## The mean nearest-neighbour distance of AgCl (rock salt) as a function of thickness of a film with (001) faces

Calculations with PBEsol, run in VASP, were set up to find the thickness of a film with (001) faces at which the mean nearest-neighbour distance of AgCl (rock salt) reached 2.6907 Å, give or take 0.0020 Å. Only a fixed set of settings was available for the simulations: 5.4, 10.9, 16.3 and 21.8 Å.

Starting at 5.4 Å, the calculation returned 2.6598 Å. The first run had used the setting at one end of the range, and its value came out too low. That left only settings on one side, so the next run used 16.3 Å, which gave 2.7005 Å.

The target was bracketed by 5.4 Å and 16.3 Å. A run at 10.9 Å, in between, gave 2.6916 Å. This matched 2.6907 Å closely enough, and the search was complete.